The question considered here is which strain along [001] under uniaxial stress brings the volume per atom of CdTe (zinc blende) to 35.314 Å³, to within 0.006 Å³. It is answered by calculations in VASP 6.6.1 with r2SCAN. Runs were possible at -1, -0.5, 0, +0.5 and +1 % only, and the discussion below is confined to these settings.

At 0 %, the initial calculation yields a value of 35.258 Å³. At +1 %, the calculation gives 35.325 Å³. This setting was selected because the preceding value was too low and because stretching a crystal usually gives it more volume. As the target is enclosed by the results at 0 % and +1 %, the search continues at +0.5 %, which lies within this interval, and gives 35.295 Å³. It follows that none of the available settings satisfies the criterion. The target of 35.314 Å³ lies between the values obtained at +0.5 % and +1 %, two neighbouring settings, but each deviates by more than the tolerance. The smaller deviation belongs to +1 %, at 35.325 Å³. By linear interpolation, the target would be reached at approximately +0.82 %.